At which biaxial strain in the (001) plane does the strain normal to the plane of HfO2 (Pca2_1) come to −0.81 %, within 0.09 %? Calculations with CHGNet 0.3.0 in the chgnet package are used to answer this. No runs can be made at settings other than -1.5, -0.75, +0.75 and +1.5 %.

The first run, at −0.75 %, gives 0.49 %. The value so far is too high. Since a crystal that is stretched in a plane usually gets thinner across it, the next setting is +1.5 %, which gives −0.81 %. This meets the target within the tolerance. The search ends after two runs.